Screening crystals of space group Cm for a target effective electron mass

Target: an effective electron mass of 0.20 mₑ, within 0.01 mₑ, among 11 crystals of space group Cm. Candidates are run one by one with r2SCAN in VASP. Structures were relaxed beforehand with LDA. Known band gap of the candidates, from earlier calculations, is listed below.

\begin{tabular}{lr}
\hline
candidate & band gap (eV) \\
\hline
In2Cd3SiO8 & 0.602 \\
Al2Cd3SiO8 & 1.514 \\
GaInCd3GeO8 & 0.976 \\
In2Cd3GeO8 & 0.837 \\
BaZr2PbO6 & 4.028 \\
Ga2Cd3SiO8 & 1.264 \\
Sc2Cd3SiO8 & 1.619 \\
GaIn2P3 & 1.326 \\
Ge4SN4O & 3.233 \\
Ga2Cd3GeO8 & 1.035 \\
YSc3InN5 & 1.104 \\
\hline
\end{tabular}

The choice is guided by earlier results for crystals of space group Cm: where the band gap is larger, the effective electron mass is mostly larger as well. Calculated first, Ge4SN4O has an effective electron mass of 0.29 mₑ. Above the target. A smaller band gap is tried with Al2Cd3SiO8 (1.514 eV), which gives 0.34 mₑ. For Al2Cd3SiO8, the result moved away from the target. Band gap does not tell the whole story, so the search continues. Since we are above the target, the next candidate should have a smaller band gap. We choose In2Cd3SiO8, whose band gap is 0.602 eV, and get 0.18 mₑ. A straight line through the last two results puts the target at a band gap of about 0.716 eV. Of those left, In2Cd3GeO8 comes nearest (0.837 eV) and gives 0.19 mₑ. This crystal is the one looked for, found after four runs.